**Share of S replaced by Se that gives LaS (rock salt) the wanted volume per atom**

The workflow varies the share of S replaced by Se for LaS (rock salt). It stops when the calculated volume per atom is within 0.100 Å³ of 25.285 Å³. All runs use r2SCAN+D3(BJ)-ATM in the unnamed plane-wave code. The available settings are limited to 0, 25, 50, 75 and 100 %.

The starting setting is 75 %. The calculated value there is 27.423 Å³.
The result lies above the target. The direction of change is not yet known. The next run, at 25 %, gives 25.981 Å³.
Fitting a straight line to the last two runs gives an estimate of 1 %. The run is made at 0 %, the nearest available setting. The result is 25.230 Å³.
This meets the tolerance. The workflow ends the search.